The aim is to find the share of Se replaced by Te at which MgSe (rock salt) has a bulk modulus of 62.72 GPa to within 0.80 GPa, using r2SCAN in the unnamed plane-wave code. Only 0, 16.7, 66.7, 83.3 and 100 % can be used as settings for the runs.

We started at 83.3 %, which gives 51.80 GPa.

That is too low, and one run does not show which way to go, so we tried 16.7 % next, which gives 62.45 GPa.

That is within the tolerance of the target, so the search stops here.